**Search over share of Se replaced by S for the band gap of Al2TeSe (single layer)**

Target: band gap of 2.010 eV for Al2TeSe (single layer), within 0.030 eV. Setting to vary: share of Se replaced by S. Calculations with r2SCAN in VASP. We can compute at 0, 33.3, 66.7 and 100 % and at no other settings.

Started at 33.3 %. Result: 1.851 eV. Too low. One run does not show which way to go. Second run at 100 %: 1.500 eV. By a straight line through the last two points, the target lies at about 3 %. The run at 0 %, the closest setting available, gives 2.011 eV. This meets the target of 2.010 eV. Done after three runs.